**Searching among crystals that contain boron for a given minimum direct gap**

Our goal is a crystal with a minimum direct gap of 2.322 eV, within 0.070 eV, among 9 crystals that contain boron. With rSCAN in VASP, we calculate one candidate at a time until we find one. The structures entering these calculations come from an earlier relaxation with r2SCAN. Below you find the mean atomic mass of each candidate, taken as known before the search starts.

```
candidate,structure,mean atomic mass (u)
B7Sb3P4,R3m,40
KBe2BO3F2,R-3c,17
AlB3P2N2,Cm,19
YAlBN3,P3m1,28
InBN2,R3m,38
B3SbAsP,Imm2,43
AlB3P2N2,P3m1,19
Al2GaBSb4,Cm,78
B2PN,R3m,17
```

Among crystals that contain boron, earlier results show that the minimum direct gap is mostly smaller when the mean atomic mass is higher, which gives us a sensible order in which to test the candidates.

The calculation for Al2GaBSb4, our first candidate, yields 0.336 eV. Too low. A crystal with a lower mean atomic mass should bring us closer, so we try B7Sb3P4 with 40 u, which gives 1.164 eV. That falls short of the target, so we move to YAlBN3, which has a lower mean atomic mass of 28 u. The calculation gives 2.356 eV. That makes this crystal the one sought, and no further candidates need to be checked.